## Locating the biaxial strain in the (0001) plane at which Fe3Ni3Pt (R3m) reaches the wanted strain normal to the plane

We look for the biaxial strain in the (0001) plane that gives Fe3Ni3Pt (R3m) a strain normal to the plane of 0.9 %, to within 0.2 %, using PBE in VASP. We can run the calculations only at -2.4, -1.2, +1.2 and +2.4 %.

We start at -2.4 % and get 1.7 %. The current value is too high. Because a crystal that is stretched in a plane usually gets thinner across it, the search continues with +1.2 % and gets -0.9 %. The linear estimate from the last two runs points to -1.3 %. We run at -1.2 %, the closest setting we have, and get 0.9 %. This is within the tolerance, so the search stops here.